Search among crystals that contain tin by longitudinal speed of sound

Calculations with PET-OMat-S in UPET are made, candidate by candidate, to find which of 12 crystals that contain tin reaches a longitudinal speed of sound of 4.19 km/s within 0.10 km/s.

For each candidate, the mean nearest-neighbour distance has been obtained in earlier calculations. The values are as follows.

```
candidate            mean nearest-neighbour distance (Å)
Ni3Sn2Sb2 (C2/m)                                    2.58
Si3Ge4Sn3 (R3m)                                     2.53
InPtSn (P4/mmm)                                     2.80
SiGeSn3 (Pm)                                        2.63
Mg3Sn2PbSe6 (C2/m)                                  2.85
Mg2GeSnO6 (R3)                                      1.98
Cd2SnS3 (P-3m1)                                     2.79
Cd2Sn2As3P (C2)                                     2.61
TiSnO4 (P-42_1m)                                    1.99
Mg3SnTe2S2 (P4/mmm)                                 2.76
Pd4Ge2SnPb (P2_1)                                   2.61
V2GeSn (Pmmm)                                       2.66
```

Earlier results for crystals that contain tin show that those with a larger mean nearest-neighbour distance mostly have a lower longitudinal speed of sound. For crystals that contain tin, this is used to guide the choice.

A value of 4.00 km/s is calculated for the first candidate, SiGeSn3. A smaller mean nearest-neighbour distance is sought because the last value is too low. The candidate Ni3Sn2Sb2 (2.58 Å) is taken and gives 4.17 km/s. This is the crystal that was looked for. The search is concluded after two runs.